Task: among 12 crystals of three elements, find one with a Debye temperature of 156.54 K to within 10.00 K. Candidates are calculated one after another with SevenNet-0 in SevenNet. We already have the mean atomic mass for all candidates, listed here:

| candidate | structure | mean atomic mass (u) |
|---|---|---|
| Ta3V2N5 | P-6m2 | 71.48 |
| VMnBi2 | P-3m1 | 130.96 |
| Zr10Al3Sn3 | P-62m | 84.33 |
| Cu5Au5Sn2 | P2 | 128.33 |
| ZrHfN2 | P-6m2 | 74.43 |
| Zn2PBr | P-6m2 | 60.41 |
| KVS2 | R3m | 38.54 |
| BaTiO2 | R3m | 54.30 |
| NbV5Ni2 | P-4m2 | 58.13 |
| MnCdSe2 | I-42d | 81.32 |
| NbRuO4 | P2_1/c | 43.00 |
| GaFeCo2 | Cmmm | 60.86 |

For crystals of three elements, past results show mean atomic mass and Debye temperature mostly moving in opposite directions: a higher mean atomic mass, a lower Debye temperature. That steers the search.

We started with Ta3V2N5. Its Debye temperature comes out at 393.12 K.

The last result is above the target, so the search moves to a higher mean atomic mass. Cu5Au5Sn2, with 128.33 u, gives 119.14 K.

That falls short. Trying a lower mean atomic mass with Zr10Al3Sn3 (84.33 u) gives 264.62 K.

Stopping the search for now, with the target of 156.54 K not reached. Based on the rule behind the search and the results in hand, the crystal would need a mean atomic mass in the range 84.33 u to 128.33 u, and none of the remaining candidates is in that range. The closest value came from Cu5Au5Sn2: 119.14 K.